Locating the pressure at which Zr (P6/mmm) attains a prescribed shortest interatomic distance

We ask what pressure brings the shortest interatomic distance of Zr (P6/mmm) to 2.881 Å, allowing a deviation of 0.004 Å. The answer is sought through calculations with PBEsol in the unnamed code. Only the settings -2, -1, 0, 0.3, 0.7, 1.5, 3, 5, 7.5 and 10 GPa are open to calculation, which means that the value in question has to be located within this fixed set.

At 0 GPa, the starting point, the result is 2.871 Å. It is known that pressure usually brings the atoms closer together. With the current value too low, this fixes the side on which the search must continue, and the run with −2 GPa returned 2.891 Å. A linear estimate from the last two results places the target at about −1.00 GPa, so the next run is made at −1 GPa, the closest setting available, and gives 2.881 Å. That is close enough to 2.881 Å, so no further run is needed.